Thickness of a film with (11-20) faces as a route to a target band gap in AlGaSbP (P3m1)

To find the thickness of a film with (11-20) faces that brings the band gap of AlGaSbP (P3m1) to 0.7 eV within 0.1 eV, runs with PBEsol+D3(BJ) in GPAW are made at several settings. Prior to the calculations, PBEsol was used to relax the crystal structures. Runs could be performed at 4.1, 8.2, 12.3 and 16.4 Å and at no other settings.

A first calculation at 4.1 Å gives 1.6 eV. With the first run placed at the extreme end of the range and its result too high, the search could only move in one direction. 8.2 Å was therefore tried next, giving 1.2 eV. Continuing in the same direction to 16.4 Å gives 0.4 eV, since the last step did not go far enough. The target lies between the results at 8.2 Å and 16.4 Å, so the next run is at 12.3 Å, between the two. It gives 0.7 eV. The result falls within the tolerance, which concluded the search.

In the table that follows, the runs discussed above are given in chronological order.

```
thickness (Å)  band gap (eV)
4.1                      1.6
8.2                      1.2
16.4                     0.4
12.3                     0.7
```